# Crystals of space group Pm-3m screened for a target electronic permittivity

This entry records the search for a crystal, among 13 crystals of space group Pm-3m, with an electronic permittivity of 2.455, within 0.100. The electronic permittivity is calculated with PBEsol in VASP 6.6.1, one candidate at a time.

Previous calculations give the following values of the band gap for the candidates.

```
candidate  band gap (eV)
RbAg3Cl4            0.95
K4H3Cl              3.21
CdPb3F8             4.10
K4BrCl3             4.84
Na4IBr3             3.90
Na4IF3              4.50
Na8SeS3             2.30
NaLi3H4             3.25
CsRb3I4             3.74
Cs4Cl3F             4.45
Sr4Se3S             2.08
Ce3HfO8             1.92
Sr4TeSe3            1.87
```

Earlier results for crystals of space group Pm-3m show that those with a larger band gap mostly have a lower electronic permittivity. This trend guides the choice of the next candidate.

1. The initial calculation, for Na8SeS3, returns 3.659.
2. That is too high, so the next candidate has a larger band gap: K4H3Cl, at 3.21 eV. It gives 2.692.
3. From the last two results, a linear estimate suggests a band gap of about 3.43 eV. The nearest candidate still available is NaLi3H4, with a band gap of 3.25 eV. It returns 4.005.
4. The result for NaLi3H4 runs against the expected trend, moving away from the target. The band gap therefore offers only partial guidance, and the search continues. With the value too high, Na4IF3 is chosen next for its larger band gap of 4.50 eV. The calculation returns 2.270.
5. A linear estimate from the two most recent results places the target near a band gap of 4.37 eV. The closest remaining candidate is Cs4Cl3F (4.45 eV), which yields 2.447.

With this result inside the tolerance, the crystal sought has been found after five runs.